For Ni2Pd4Ge3 (Amm2) I looked for the biaxial strain in the (001) plane that gives an in-plane stress of -1.019 GPa, accepting a deviation of up to 0.200 GPa. The calculations were done with MACE-MPA-0 in MACE. I can run the calculation at -2, -1, +1 and +2 % and at no other setting.

Starting point: -2 %, with a result of -1.822 GPa. Status: the value is too low. From physics, more stretching needs more tensile stress. I therefore ran -1 % next, which returned -1.004 GPa. This value is acceptable, and I stopped the search.